This section searches 10 single layers for one whose effective hole mass is 0.870 mₑ, within 0.100 mₑ. Each candidate is calculated in turn with PBE+D3 in CP2K 2026.2. The crystal structures had been relaxed with PBE+D3(BJ) before these calculations. Values of the minimum direct gap for all candidates come from earlier calculations and are shown here.

```
candidate  minimum direct gap (eV)
CaBiS2F                      0.722
In2SeS                       1.832
GaSe                         2.109
SiS2                         3.459
Sb2Se3                       0.851
Hg2GeO4                      2.667
GeP                          1.827
BiSb3Te6                     0.961
GaAgBr4                      1.434
SnS2                         1.848
```

Earlier results for single layers show that those with a larger minimum direct gap mostly have a larger effective hole mass. This guides the choice of the next candidate.

The first result is that of In2SeS: 3.958 mₑ.

The result lies above the target. The next candidate therefore has a smaller minimum direct gap: CaBiS2F, at 0.722 eV, which gives 0.082 mₑ.

A straight line through the last two results puts the target at a minimum direct gap of about 0.948 eV. Of the candidates left, BiSb3Te6 comes nearest (0.961 eV), and it gives 0.246 mₑ.

The result is too low. Turning to a larger minimum direct gap, the next candidate is GaAgBr4 (1.434 eV), which gives 0.917 mₑ.

The search ends here, as this crystal is the one that was looked for.